In this exercise we ask at which share of Se replaced by S the mean nearest-neighbour distance of P2Se3 (C2/m) reaches 2.251 Å, within 0.009 Å. We answer it with PBE+D3(BJ) calculations in VASP. The available settings are limited to 0, 16.7, 66.7, 83.3 and 100 %.

Our first try is at 0 %, and it comes out at 2.376 Å. We began at one end of the range and got a value above the target. The search can only continue in one direction now. Trying 16.7 % gives 2.353 Å.

Using a linear estimate through the last two points gives about 91 %. The nearest setting is 83.3 %, and there the value is 2.229 Å. The last two runs define a straight line that meets the target at around 71 %. At 66.7 %, the closest setting, we get 2.255 Å. We are within the tolerance now, and the search stops.

For reference, here are all the runs from this exercise, in the order they were carried out.

```
share replaced (%)  mean nearest-neighbour distance (Å)
0                                                 2.376
16.7                                              2.353
83.3                                              2.229
66.7                                              2.255
```